Here we search 11 crystals of space group I-4m2 that contain carbon for one with an elastic constant C11 of 120.0 GPa, accepting a deviation of 10.0 GPa. The calculations, made one candidate at a time, use PET-OMAD-S in UPET 0.3.1. For each candidate, the formation energy is known from earlier calculations and is shown below.

| candidate | formation energy (eV/atom) |
|---|---|
| TiTa2NbC4 | -0.78 |
| TaSi2C3 | 0.02 |
| TiSiC | -0.08 |
| Si3Sn2C | 0.50 |
| Ge3Sn5C2 | 0.48 |
| Hf4CN2 | -1.45 |
| Ti2Mo2CN | -0.70 |
| Ge2Sn3C | 0.44 |
| GeSn3C2 | 0.67 |
| Ta3WSi4C8 | 0.21 |
| Si3GeC2 | 0.11 |

Within crystals of space group I-4m2 that contain carbon, earlier results show that the elastic constant C11 is mostly lower when the formation energy is higher. This observation guides the choice that follows.

A first calculation is made for Si3GeC2. The result is 221.9 GPa.

The result exceeds the target. Following the rule of thumb, we move to a higher formation energy and calculate Si3Sn2C, whose formation energy is 0.50 eV/atom. The result is 86.7 GPa.

Assuming a straight line through the two most recent points, the target should correspond to a formation energy of about 0.40 eV/atom. We therefore calculate Ge2Sn3C, whose formation energy of 0.44 eV/atom is closest, and obtain 113.7 GPa.

This crystal meets the target within the tolerance, which concludes the search.